Search over pressure for the lattice parameter c of AlGaPN (P3m1)

Sought: the pressure that gives AlGaPN (P3m1) a lattice parameter c of 11.6400 Å ± 0.0070 Å. Method: PBE+D3. Program: CP2K 2026.2. Calculations are available only at 0, 1.5, 3 and 6 GPa.

At 6 GPa, the calculation yields 11.4928 Å. The result is too low. The next setting, 1.5 GPa, was taken on the side indicated by the fact that pressure usually shortens the lattice parameters. It gave 11.5960 Å. By a linear estimate from the two latest runs, the target lies at about -0.4 GPa. The run is made at 0 GPa, the nearest possible setting, and gives 11.6354 Å. This is within the tolerance of the target, and the search ends.